## Finding the pressure that gives CaMg3Se4 (Cm) the wanted refractive index

We seek the pressure at which CaMg3Se4 (Cm) attains a refractive index of 2.279 to within 0.001, determining it through PBEsol calculations in the unnamed code. Because runs can be performed only at 0, 1, 2 and 3 GPa, the discussion that follows is confined to these settings.

At 0 GPa, the initial calculation yields 2.155.

A value that is too low at the very end of the range leaves only the settings on one side to be tried, and the search accordingly moved to 1 GPa, where the result was 2.279.

Since this meets the target of 2.279 within the tolerance, the search ended here, having required two runs in all.